Volume per atom of TiNbSi2C4 (P3m1) as a function of biaxial strain in the (0001) plane: locating a target value

The aim is to find the biaxial strain in the (0001) plane at which the volume per atom of TiNbSi2C4 (P3m1) reaches 11.58 Å³, to within 0.02 Å³. This is answered with PBEsol calculations in VASP. Runs may be carried out at -2.4, -1.6, -0.8 and 0 %, and at no other settings.

The first run, at -0.8 %, gives 11.72 Å³.

The value so far is too high. Since stretching a crystal usually gives it more volume, the next setting lies on the side this indicates, and -1.6 % gives 11.58 Å³.

This falls within tolerance, so the search is complete after two runs.